A search for a target transverse strain of Si2GeN4 (Pm) by adjusting the strain along [001] under uniaxial stress

For Si2GeN4 (Pm), the strain along [001] under uniaxial stress is varied until the transverse strain reaches −0.3 % within 0.1 %, with each run calculated by SevenNet-0+D3(BJ) in SevenNet 0.13.0. At settings other than -1.6, -0.8, +0.8 and +1.6 %, no runs could be done.

A first run at −1.6 % results in 0.5 %. Up to this point the value was too high. It is known that a crystal that is stretched in one direction usually shrinks across it, so the search moved to −0.8 % and obtained 0.3 %.

A straight line through the last two runs reaches the target at about +1.60 %. The nearest available setting is +1.6 %, which gives −0.5 %. The last two runs give a linear estimate of about +1.00 %. The nearest setting to this is +0.8 %, where the result is −0.2 %. This is within the tolerance, so the search ended after four runs.